### Which biaxial strain in the (001) plane gives Ti2SnPb3O9 (P4mm) the minimum direct gap we want?

Using PBE in CP2K 2026.2, I look for the biaxial strain in the (001) plane at which the minimum direct gap of Ti2SnPb3O9 (P4mm) equals 1.996 eV, within 0.030 eV. Before these calculations, I relaxed the crystal structures with a different method, PBEsol. Runs are available at -1.5, -0.75, 0, +0.75 and +1.5 % and at no other setting.

At -1.5 %, the first result is 2.553 eV. My first run already used a setting at one end of the range, and its value came out too high. That leaves only settings on one side, so I try 0 % next. It gives 2.136 eV. A straight line through the last two runs reaches the target at about +0.50 %. The nearest setting available is +0.75 %, and it gives 1.992 eV. That is close enough to 1.996 eV, and the search ends.